The task is to determine the biaxial strain in the (001) plane at which the density of LiCl (rock salt) reaches 2.088 g/cm³, within 0.005 g/cm³. This is addressed by calculations with PBEsol in GPAW 26.7.0. Calculations are available only at the following settings: 0, +1.2, +2.4 and +3.6 %.

An initial run is made at 0 % and gives 2.157 g/cm³. With the result too high, the next setting is chosen on the side indicated by physics: stretching a crystal usually lowers its density. The run at +1.2 % returns 2.121 g/cm³.

Drawing a straight line through the two most recent results gives an estimate of about +2.3 %. At +2.4 %, the nearest setting available, the value is 2.086 g/cm³. The result agrees with the target of 2.088 g/cm³ within the tolerance, so no further runs are needed.